The task is to find the biaxial strain in the (001) plane at which the minimum direct gap of Tl2SnCl6 (Fm-3m) reaches 2.10 eV, within 0.01 eV. This is answered by calculations with PBEsol in the unnamed plane-wave code. Runs are possible at -3.6, -2.4, -1.2 and 0 %, and at no intermediate or other setting.

The first run, at 0 %, gives 2.29 eV. The first run, at the extreme setting, gave a value that was too high, which leaves only one direction open. The run at -2.4 % comes next and yields 2.10 eV. The result agrees with the target of 2.10 eV within the tolerance, so the search is complete after two runs.